This section looks for a density of 5.414 g/cm³ among 12 crystals that contain selenium, with a tolerance of 0.100 g/cm³. Calculations use PBEsol in SIESTA and are done one by one.

We already have the mean atomic mass for every candidate, as follows.

| candidate | mean atomic mass (u) |
|---|---|
| K2Cu2TeSe (P4mm) | 68.64 |
| NaSbSe2 (R-3m) | 75.67 |
| Mg3Te2Se (P3m1) | 67.85 |
| MgHgSe2 (R3m) | 95.71 |
| Be4CdSe4S (Imm2) | 49.64 |
| Sn2SeS3 (R-3m) | 68.76 |
| In2Ag2TeSe3 (Fmm2) | 101.24 |
| Cu2TeSe (P-6m2) | 83.42 |
| CdSe3C (R-3c) | 72.27 |
| Zn2TeSe (Pmc2_1) | 84.33 |
| BeCdTeSe (P3m1) | 82.00 |
| ZnPb2TeSe2 (Immm) | 127.55 |

Earlier data on crystals that contain selenium show a trend. A higher mean atomic mass mostly comes with a higher density. The first candidate is NaSbSe2. Its density comes out at 4.881 g/cm³. This is too low. A crystal with a higher mean atomic mass is next: Cu2TeSe, with 83.42 u. It gives 7.564 g/cm³. From a straight line through the last two points, the target lies near a mean atomic mass of 77.21 u. We take BeCdTeSe, at 82.00 u, and get 5.410 g/cm³. This is the crystal sought. The search ends after three runs.